Using PBE in VASP, I search for the thickness of a film with (110) faces that gives SnSeS (Imma) a band gap of 0.557 eV, with a tolerance of 0.030 eV. For the structures, I used the result of a relaxation with PBEsol done before these runs. The available settings are 5.3, 8, 10.6 and 13.3 Å. I cannot run the calculation at any other value.

At 5.3 Å, the first calculation yields 1.021 eV.

Because the first run, at the end of the range, gave a value that was too high, I could only move in one direction. I chose 10.6 Å and obtained 0.573 eV. With that, the target is met and no further runs are needed.